## Screening crystals that contain nitrogen for a target band gap

LDA calculations in GPAW 26.7.0, one candidate at a time, are used to find which of 15 crystals that contain nitrogen reaches a band gap of 4.066 eV within 0.200 eV. The calculations use structures previously relaxed with PBEsol.

The mean atomic mass, already known, is listed for each candidate:

```
candidate         mean atomic mass (u)
YGa4InN6 (Cm)                     47.2
NaN3 (C2/m)                       16.3
Al2GaInN4 (Cm)                    36.8
BaBe2N2 (I4/mcm)                  36.7
Ga3SbN2 (P3m1)                    59.8
SiGe4SnN8 (R3m)                   39.2
InAlN2 (P-4m2)                    42.5
Zr2MoC2N (P3m1)                   52.7
Ti2RuC2N (P-3m1)                  39.1
MgSiN2 (Pna2_1)                   20.1
Y2InN3 (Pmmm)                     55.8
AlGa3P2N2 (Cm)                    40.8
ZrTaCN (P4/mmm)                   74.5
AgCNO (R3m)                       37.5
ScGaN2 (P-4m2)                    35.7
```

Guided by earlier results, in which crystals that contain nitrogen with a higher mean atomic mass mostly show a smaller band gap, the search proceeds accordingly. First, Y2InN3 is calculated: 0.498 eV. The value is too low. MgSiN2, with a lower mean atomic mass (20.1 u), gives 4.145 eV. This crystal fulfils the requirement, and the search is complete after two runs.